Sought here is a crystal among 12 crystals that contain phosphorus with a mean nearest-neighbour distance of 1.87 Å, within 0.05 Å. Values come from rVV10 in Quantum ESPRESSO, one candidate at a time.

Listed below: the known mean atomic mass of all candidates.

| candidate | structure | mean atomic mass (u) |
|---|---|---|
| PH20C20S12O4F6 | P-1 | 13.56 |
| B2PN | P-6m2 | 16.65 |
| AlB2PN2 | Cm | 17.93 |
| PH13C16O2 | P-1 | 8.38 |
| GaAsP2S6 | R3 | 39.90 |
| In2AsP | P-4m2 | 83.88 |
| AlP | R-3m | 28.98 |
| BP | Fmm2 | 20.89 |
| B3PN2 | P6_3/mmc | 15.24 |
| Al2PN | R3m | 24.74 |
| SiGeP2 | P3m1 | 40.67 |
| PbP | C2/m | 119.09 |

The choice is guided by earlier results for crystals that contain phosphorus: where the mean atomic mass is higher, the mean nearest-neighbour distance is mostly larger too.

Starting with PH20C20S12O4F6 gives 1.34 Å. With the value too low, SiGeP2 is tried next for its higher mean atomic mass of 40.67 u. Result: 2.33 Å. Drawing a straight line through the last two points suggests a mean atomic mass of roughly 28.07 u, so AlP (28.98 u) is next. It gives 2.33 Å. Too high. Turning to a lower mean atomic mass, the next candidate is B3PN2 (15.24 u), which gives 1.62 Å. From the last two results, a straight line points to a mean atomic mass near 20.08 u. Running BP, at 20.89 u, gives 1.86 Å. With a result matching 1.87 Å, this crystal is the one looked for. It took five runs.